Using GFN1-xTB in tblite, I searched for the biaxial strain in the (0001) plane at which the strain normal to the plane of SiGe7Sn4 (P3m1) equals 0.6 %, within a tolerance of 0.1 %. The calculations can only be carried out at -1.6, -0.8, +0.8 and +1.6 %, so the answer is limited to these settings.

I began at +1.6 %, which gave −1.1 %. It is known that a crystal that is stretched in a plane usually gets thinner across it. As the value was too low, the next run used +0.8 %, and the result was −0.6 %. A linear estimate based on the last two runs gives about −1.12 %, so I took the nearest available setting, −0.8 %. It gave 0.6 %. With this result the target is met within the tolerance, after three runs.